**Locating the pressure at which Ge4Te3Se (C2/m) attains a target lattice parameter a**

For Ge4Te3Se (C2/m), we seek the pressure that yields a lattice parameter a of 13.246 Å to within 0.030 Å, by means of r2SCAN calculations in GPAW. The settings considered here are limited to 0, 2, 4 and 8 GPa.

The search begins at 0 GPa, where the value is 13.767 Å. The result to date is too high. It is established that pressure usually shortens the lattice parameters, so the search continues with 4 GPa, for which a value of 13.491 Å is obtained. The last two runs, joined by a straight line, indicate a setting of about 7.6 GPa. The nearest available choice is 8 GPa, returning 13.247 Å. This value meets the target within the tolerance, and no further calculations are required.